Screening crystals that contain zirconium for a target effective electron mass

Among 11 crystals that contain zirconium, one with an effective electron mass of 0.893 mₑ (tolerance 0.020 mₑ) is sought. The effective electron mass is calculated candidate by candidate using PBE in FLEUR. Structural relaxation was carried out separately, with PBEsol, before these values were calculated.

Earlier calculations give the following band gap for the candidates:

| candidate | structure | band gap (eV) |
|---|---|---|
| ZrSnO3 | P4mm | 1.4 |
| LaLuZr2O7 | Imma | 3.1 |
| Lu2Zr2O7 | Fd-3m | 2.3 |
| ZrGeO4 | P-4m2 | 1.1 |
| Zr2SN2 | P6_3/mmc | 0.6 |
| ZrO2 | P4_2/nmc | 4.1 |
| BaSrZrSnO6 | Pmmm | 3.6 |
| BaZrO3 | cubic perovskite | 3.2 |
| CaZr2SnO6 | P4/mmm | 2.7 |
| ZrO2 | fluorite | 3.4 |
| ZrHf3O8 | P-42m | 4.4 |

The choice is guided by earlier results for crystals that contain zirconium: in these, the effective electron mass is mostly larger where the band gap is larger.

The search starts with ZrSnO3, which gives 0.336 mₑ. As the result is too low, the search moves to a larger band gap, choosing ZrHf3O8 (4.4 eV). This gives 0.898 mₑ. With this result the crystal sought has been found, and the search ends.